We search 10 crystals of space group C2/m that contain nitrogen for a density of 6.812 g/cm³, allowing 0.080 g/cm³. The density of each candidate is computed separately with PBE in VASP 6.6.1.

The table below lists the mean atomic mass of each candidate, which is already known:

```
candidate	mean atomic mass (u)
Sc2Al2InN5	32.87
TiNbVN3	38.96
Y6GaInN8	51.88
YSc6InN8	36.59
YSc6AlN8	31.11
Ti4CN3	30.69
YSc6GaN8	33.78
Y6AlGaN8	46.39
Nb4SiCN2	54.97
HfSiGe4N8	43.51
```

Among crystals of space group C2/m that contain nitrogen, a higher mean atomic mass has mostly gone with a higher density in earlier results, and the search uses this as a guide.

The calculation for TiNbVN3, the first candidate, yields a density of 6.636 g/cm³. Too low. The next choice is HfSiGe4N8, whose mean atomic mass of 43.51 u is higher, and its result is 6.834 g/cm³. The result is close enough to 6.812 g/cm³, and this crystal completes the search.